**Screening single layers that contain tellurium for a target ionisation energy**

Goal: an ionisation energy of 5.103 eV, within 0.060 eV, among 11 single layers that contain tellurium. One candidate per run, calculated with LDA in Quantum ESPRESSO. The table lists the band gap for each candidate, taken from earlier calculations.

| candidate | band gap (eV) |
|---|---|
| GaGeTe | 1.03 |
| Bi2Te3 | 0.94 |
| Y2TeSe2 | 0.89 |
| SnTe | 0.49 |
| Pb2TeSe | 0.65 |
| MoTe2 | 1.21 |
| Al4Te2SeS | 1.59 |
| Sb2Te3 | 0.67 |
| GeTe | 0.66 |
| In4Te2SeS | 1.44 |
| Ge2TeSe | 0.35 |

The choice is guided by earlier results for single layers that contain tellurium: a larger band gap there mostly comes with a higher ionisation energy.

The search starts with GaGeTe, whose ionisation energy comes out as 5.186 eV. The result lies above the target, so the search moves to a smaller band gap. Bi2Te3, at 0.94 eV, gives 5.567 eV. Against the rule of thumb, Bi2Te3 moved the result away from the target. Band gap alone does not decide, and the search goes on. Since the value is too high, the next candidate is Sb2Te3, whose band gap is smaller (0.67 eV). Result: 5.112 eV. This crystal is the one sought, and the search ends.